The task is to find which of 9 crystals of space group I-4m2 has a minimum direct gap of 4.501 eV, to within 0.200 eV. We work through the candidates one by one. The calculations use HSE06@PBE in GPAW. Before these calculations, the structures had been relaxed with a different method, PBE. We already know the mean atomic mass for all candidates. The table shows these values.

```
candidate	mean atomic mass (u)
Si2Sn	58.29
ZrHfS4	66.33
LaNbSi2O8	34.66
RbGaF4	38.53
HfSi2SnO8	40.11
ZrHfSe4	97.60
Al3As2P	43.63
YTaO4	55.64
ZrHfO4	55.62
```

The choice was guided by earlier results for crystals of space group I-4m2. In that group, those with a higher mean atomic mass mostly have a smaller minimum direct gap.

For Al3As2P, the first candidate, we get 2.534 eV.

This is too low. So we pick a crystal with a lower mean atomic mass: LaNbSi2O8, with 34.66 u. It gives 4.374 eV.

This is within the tolerance. So this crystal is the one, found after two runs.